# Matching a target minimum direct gap within a set of crystals that contain zinc

Among 14 crystals that contain zinc, one with a minimum direct gap within 0.20 eV of 1.57 eV is sought. Calculations are performed with HSE03 in VASP 6.6.1 for a single candidate at a time. All structures were first relaxed using PBE, and the present calculations were performed on these relaxed structures. As a basis for the selection, the table lists the previously known mean atomic mass of each candidate.

\begin{tabular}{lr}
\hline
candidate & mean atomic mass (u) \\
\hline
MgZnSn2O6 (R3) & 42.31 \\
Zn3CdTe3S (Pmm2) & 90.43 \\
BaZnAsF (P4/nmm) & 74.16 \\
MgZnGe2O6 (R3) & 33.09 \\
ZnO (rock salt) & 40.69 \\
Zn3TeS2 (I-4m2) & 64.64 \\
ZnSO4 (Pnma) & 26.91 \\
MgZn3O4 (Pm-3m) & 35.56 \\
Zn3Sn2PbP6 (P-4m2) & 68.88 \\
ZnHgTeSe (R3m) & 118.14 \\
KNaZn2F6 (Fm-3m) & 30.68 \\
Zn2P2O7 (C2/m) & 27.70 \\
Zn2As2O7 (C2/m) & 35.69 \\
Zn3Te2Se (Imm2) & 88.39 \\
\hline
\end{tabular}

Among crystals that contain zinc, a higher mean atomic mass has in earlier results mostly gone with a smaller minimum direct gap, and the selection is guided accordingly.

1. Starting with ZnHgTeSe, one obtains a minimum direct gap of 0.34 eV.
2. The value is below the target. A lower mean atomic mass is therefore sought, and Zn3Te2Se (88.39 u) is calculated next, giving 1.69 eV.

The search among the crystals is therefore complete, with this crystal meeting the target of 1.57 eV.